MoSe2 (R3m): strain along [1-100] under uniaxial stress required for a specified volume per atom

The volume per atom of MoSe2 (R3m) depends on the strain along [1-100] under uniaxial stress, and LDA runs in SIESTA are used to find where it reaches 19.789 Å³, within 0.008 Å³. Runs are available only at the following settings: 0, +0.5, +1 and +1.5 %.

Starting at 0 %, the run returns 19.639 Å³.

+0.5 % is chosen next because the value is too low and stretching a crystal usually gives it more volume. The calculation returns 19.689 Å³.

The linear estimate from the last two runs is about +1.50 %. The run at +1.5 %, the closest available setting, gives 19.789 Å³.

This is within the tolerance of the target, and the search ends after three runs.